Among 11 crystals of space group P-4m2, one with a band gap within 0.09 eV of 1.83 eV is sought. Calculations with G0W0@PBE in VASP 6.6.1 are run for one candidate at a time. The geometries come from an earlier relaxation with PBE. The following table lists the known mean atomic mass of each candidate.

```
candidate	mean atomic mass (u)
RbCaScN2	40
GeC3	27
Cd2TeS	96
HfSnO4	60
Si7Ge	34
Be2SeS	32
ZrHfSe4	98
B2PN	17
Hf2NiPtGe2	126
RbMgScN2	37
HfTiS4	59
```

For crystals of space group P-4m2, earlier results suggest that the band gap is mostly smaller where the mean atomic mass is higher. Candidates are chosen with this in mind.

First in line is GeC3, with a band gap of 2.14 eV.

That is too high, so a crystal with a higher mean atomic mass comes next: RbMgScN2, with 37 u. It gives 2.21 eV.

This does not fit the rule of thumb: the result for RbMgScN2 is further from the target, showing that mean atomic mass alone does not settle it. The search continues. With the result too high, HfTiS4 follows, having a higher mean atomic mass of 59 u. It gives 0.98 eV.

A straight line through the last two results puts the target at a mean atomic mass of about 44 u. Of the remaining candidates, RbCaScN2 comes nearest (40 u), and it gives 1.81 eV.

That makes it the crystal sought, and the search stops after four runs.